The question addressed here is what biaxial strain in the (0001) plane gives MoTeSe (P-3m1) a density of 7.284 g/cm³, to within 0.008 g/cm³. Each step is a calculation with rev-vdW-DF2, carried out in Quantum ESPRESSO 7.5. The available settings are limited to 0, +0.5, +1 and +1.5 %.

A first calculation at +0.5 % returns 7.228 g/cm³.

The current value is too low, and stretching a crystal usually lowers its density. The search therefore continued with 0 %, which produced 7.281 g/cm³.

This meets the target within the tolerance, and the search finished after two runs.